**Identifying crystals of space group Amm2 that contain sulfur with a target effective hole mass**

From a pool of 14 crystals of space group Amm2 that contain sulfur, one candidate at a time is calculated with PBEsol in GPAW 26.7.0, with the goal of finding an effective hole mass of 0.607 mₑ to within 0.030 mₑ.

The minimum direct gap of each candidate, known from earlier calculations, is listed below.

| candidate | minimum direct gap (eV) |
|---|---|
| Zn2Cd2Te2SeS | 0.453 |
| HfTiPb2S6 | 0.959 |
| HfCd2Cu4SnS8 | 0.387 |
| ZrTiPb2S6 | 0.924 |
| MgCd3Se2S2 | 1.069 |
| KYHf2S6 | 1.227 |
| Li5PS4Cl2 | 2.679 |
| Na5LiS6 | 1.613 |
| Na2LiS3 | 1.518 |
| Ge2Pb4TeSe4S | 0.481 |
| Zn4Te2SeS | 0.613 |
| Mg2Pb4TeSe4S | 0.531 |
| Zn3CdS4 | 1.756 |
| ZnCdHg2S4 | 0.313 |

Earlier results for crystals of space group Amm2 that contain sulfur indicate that those with a larger minimum direct gap mostly also have a larger effective hole mass, and this trend guides the choice of candidates. For the first candidate, KYHf2S6, the calculated effective hole mass is 0.812 mₑ. The result is above the target, so HfTiPb2S6, with a smaller minimum direct gap of 0.959 eV, is calculated next and gives 0.597 mₑ. The result agrees with 0.607 mₑ within the tolerance, so this crystal is the one sought.